**Locating the strain along [0001] under uniaxial stress at which AlGaIn2O6 (P-6m2) attains a given band gap**

The aim here is to find the strain along [0001] under uniaxial stress for which AlGaIn2O6 (P-6m2) has a band gap of 1.56 eV, within 0.01 eV, using PBE calculations in VASP 6.6.1. Runs are limited to -1.6, -0.8, 0, +0.8 and +1.6 %, and no intermediate settings are available.

The first run, at 0 %, gives 1.61 eV. As the result is too high and the direction of change is not yet known, a second calculation follows at −1.6 %. It yields 1.65 eV. From the last two runs, a linear estimate puts the target at roughly +2.00 %. The run at +1.6 %, the nearest available setting, gives 1.56 eV. The result is within the tolerance of the target value, so no further runs are needed.